The search covers 11 crystals of space group P3m1, looking for a Fermi velocity of 2.8 ×10⁵ m/s within 0.1 ×10⁵ m/s. I calculated the Fermi velocity for one candidate at a time, with PBE in Quantum ESPRESSO 7.5. For the crystal structures, a relaxation with another method, PBEsol, was done first. Before starting, we already had the mean atomic mass for all candidates, given in the following table.

```json
[
  {"candidate": "CoCu", "mean atomic mass (u)": 61},
  {"candidate": "CoNiPd", "mean atomic mass (u)": 75},
  {"candidate": "MnFeNi", "mean atomic mass (u)": 56},
  {"candidate": "AlRh", "mean atomic mass (u)": 65},
  {"candidate": "TiWCN", "mean atomic mass (u)": 64},
  {"candidate": "RhIr2Mo", "mean atomic mass (u)": 146},
  {"candidate": "Mn2PCl", "mean atomic mass (u)": 44},
  {"candidate": "Mn2SeS", "mean atomic mass (u)": 55},
  {"candidate": "CuRh", "mean atomic mass (u)": 83},
  {"candidate": "Co2IN", "mean atomic mass (u)": 65},
  {"candidate": "TaWCN", "mean atomic mass (u)": 98}
]
```

Among crystals of space group P3m1, a higher mean atomic mass has mostly gone with a higher Fermi velocity in earlier results. I used that to guide the choice.

Starting with CoCu, the calculated Fermi velocity is 4.7 ×10⁵ m/s.

That is too high, so the next candidate should have a lower mean atomic mass: Mn2PCl, with a mean atomic mass of 44 u. It gives 1.6 ×10⁵ m/s.

Drawing a straight line through the last two points, the target should lie near a mean atomic mass of 51 u. The closest remaining candidate is Mn2SeS at 55 u, which gives 1.7 ×10⁵ m/s.

The value is too low. Going to a higher mean atomic mass leads to MnFeNi at 56 u, which gives 2.8 ×10⁵ m/s.

This crystal is the answer, since its result is within the tolerance of the target.